At which biaxial strain in the (001) plane does the electronic permittivity of BaTiO3 (P4mm) reach 6.075, within 0.020? Calculations with LDA in Quantum ESPRESSO answer this. These calculations start from structures relaxed beforehand with PBEsol. Only the settings -1.5, -0.75, 0, +0.75 and +1.5 % are available for runs.

First, a run at 0 %. It gives 6.290. This value is too high. With only one run, the direction is open. A second run at -0.75 % gives 6.187. The last two runs define a straight line. It meets the target near -1.57 %. The nearest setting we can use is -1.5 %, which gives 6.085. This meets the target of 6.075 within the tolerance. The search ends after three runs.

The following table gives every run, in the order of calculation.

```json
[
  {"strain (%)": 0, "electronic relative permittivity": 6.290},
  {"strain (%)": -0.75, "electronic relative permittivity": 6.187},
  {"strain (%)": -1.5, "electronic relative permittivity": 6.085}
]
```